Candidates from 11 crystals that contain cadmium are calculated one by one with PBEsol in VASP until one has a minimum direct gap of 0.357 eV within 0.080 eV. Values of mean nearest-neighbour distance for all candidates, taken from earlier calculations, are as follows.

| candidate | structure | mean nearest-neighbour distance (Å) |
|---|---|---|
| Li2CdSiO4 | C2/m | 1.9017 |
| CdMoSiO6 | P312 | 1.8627 |
| MgZnCd4Te4Se2 | P3m1 | 2.6760 |
| Mg2ZnCdO4 | P-4m2 | 2.0041 |
| CdGeH2O4 | Pm | 1.4001 |
| CsCdP | P4/nmm | 2.9744 |
| NaCdHBr2 | Pmmm | 2.5290 |
| CdGeN2 | I-42d | 1.9637 |
| Cd3TeSeS | Cm | 2.5949 |
| Cd2SiGeN4 | P2_1 | 1.8982 |
| AlCdPS | R3m | 2.3646 |

For crystals that contain cadmium, earlier results indicate that the minimum direct gap is mostly smaller where the mean nearest-neighbour distance is larger. This guides the choice. The first candidate, MgZnCd4Te4Se2, gives 0.445 eV. Since the result is too high, we turn to a larger mean nearest-neighbour distance and take CsCdP (2.9744 Å). It gives 0.407 eV. This is the crystal sought, and the search ends.